The aim is to find the biaxial strain in the (001) plane giving YNiC2 (Amm2) a mean nearest-neighbour distance of 1.7870 Å, accurate to 0.0008 Å. Each run is an LDA calculation in GPAW 26.7.0. Any answer must be taken from the settings that can actually be run, which are -3, -2, -1 and 0 %.

We start at 0 %, which gives 1.8020 Å.
As stretching a crystal usually moves its atoms apart, and the result so far is too high, -2 % is tried next. It yields 1.7951 Å.
Right direction, not far enough: the next run goes on to -3 % and gives 1.7868 Å.
This meets the target of 1.7870 Å within the tolerance, so no further runs are needed.

For reference, all runs are set out here in chronological order.

| strain (%) | mean nearest-neighbour distance (Å) |
|---|---|
| 0 | 1.8020 |
| -2 | 1.7951 |
| -3 | 1.7868 |